I look for the biaxial strain in the (001) plane at which the volume per atom of MnAg2SnS4 (I-42m) comes to 22.39 Å³, within 0.03 Å³, using PBEsol in VASP. My calculations cover -2, -1, 0, +1 and +2 % and nothing else.

The run at 0 % comes first and gives 22.53 Å³. Because stretching a crystal usually gives it more volume and the current value is too high, the next setting to try is −1 %. It gives 22.40 Å³. This result is within the tolerance, which ends the search after two runs.